Our target is a mean nearest-neighbour distance of 2.8479 Å for YAs (rock salt), within 0.0030 Å. We vary the strain along [001] under uniaxial stress and calculate each setting with PBE in VASP. We restrict the search to -2.25, -1.5, -0.75 and 0 %, since these are the only settings at which a run is possible.

We start with 0 % and obtain 2.9129 Å. So far the result is too high. We know that stretching a crystal usually moves its atoms apart. This points us to -0.75 %, and the run there gives 2.8910 Å. If we draw a straight line through the last two results, it hits the target near -2.23 %. At -2.25 %, the nearest setting, we obtain 2.8474 Å. The result matches 2.8479 Å within the tolerance, which ends the search.

The table below lists every run described above, in the order in which we made them.

```
strain (%)  mean nearest-neighbour distance (Å)
0                                        2.9129
-0.75                                    2.8910
-2.25                                    2.8474
```